## Density of YB2 (P6/mmm) as a function of share of Y replaced by Hf

This section records a search for the share of Y replaced by Hf at which the density of YB2 (P6/mmm) equals 5.9 g/cm³ to within 0.4 g/cm³. All runs used PBEsol in Quantum ESPRESSO 7.5. Only the settings 0, 33.3, 66.7 and 100 % are open to calculation here.

At 100 %, the first run gives 11.4 g/cm³. My first run used a setting at one end of the range, and its value came out too high. That leaves only the settings on one side, so I ran 66.7 % next. It gives 9.1 g/cm³. A straight line through the last two runs reaches the target at about 20 %. The nearest setting available is 33.3 %, which gives 7.0 g/cm³. The change went the right way but fell short. Going further, to 0 %, gives 5.2 g/cm³. The target of 5.9 g/cm³ lies between the results for 0 % and 33.3 %, two neighbouring settings, but neither result is within the tolerance. The closer of the two is 0 %, with 5.2 g/cm³. A straight line between the two results reaches 5.9 g/cm³ at about 13 %.